Among 10 crystals of space group P6_3/mmc, we look for a Young's modulus of 114.66 GPa, to within 20.00 GPa, running r2SCAN+rVV10 in the unnamed plane-wave code for one candidate after another.

The mean nearest-neighbour distance of each candidate is known from earlier calculations, as listed below.

| candidate | mean nearest-neighbour distance (Å) |
|---|---|
| MoB2 | 1.934 |
| WO2 | 2.033 |
| CrB2 | 1.852 |
| TaB2 | 1.953 |
| GaP | 2.239 |
| WTe2 | 2.723 |
| InTe | 2.812 |
| WSe2 | 2.530 |
| TaSe2 | 2.594 |
| Ba3BPO3 | 2.138 |

Among crystals of space group P6_3/mmc, earlier results show that a larger mean nearest-neighbour distance mostly goes with a lower Young's modulus, and the choice follows this. The first candidate is GaP, and its Young's modulus comes out as 50.93 GPa. That is too low, so a crystal with a smaller mean nearest-neighbour distance is next: Ba3BPO3, whose mean nearest-neighbour distance is 2.138 Å. It gives 77.18 GPa. From the last two results, a straight line points to a mean nearest-neighbour distance near 1.994 Å. Running WO2, at 2.033 Å, gives 173.47 GPa. No untried candidate has a mean nearest-neighbour distance between 2.033 Å and 2.138 Å, which is where the results so far and the search rule place the wanted crystal. The search therefore stops here. Of all results, the one for Ba3BPO3 came closest, with 77.18 GPa.